Calculations with the unnamed plane-wave code at the PBE level are employed to determine the uniaxial strain along z at which the band gap of NaI (rock salt) equals 3.56 eV within 0.01 eV. It should be kept in mind that the available settings are limited to -3, -2.5, -2, -1.5, -1, -0.5, 0, +0.5, +1, +1.5, +2, +2.5 and +3 %.

The search begins at 0 %, where the result is 3.58 eV.
This value is too high, and since a single run cannot show which direction to take, a second run is made at -0.5 %, giving 3.59 eV.
Linear estimation from the two most recent results places the target near +1.00 %. The closest setting on offer is +1 %, where the result is 3.54 eV.
A linear estimate based on the two latest runs gives roughly +0.40 %, and the calculation at the closest available setting, +0.5 %, returns 3.56 eV.
Since this meets the target of 3.56 eV within the tolerance, the search ended here, having required four runs in all.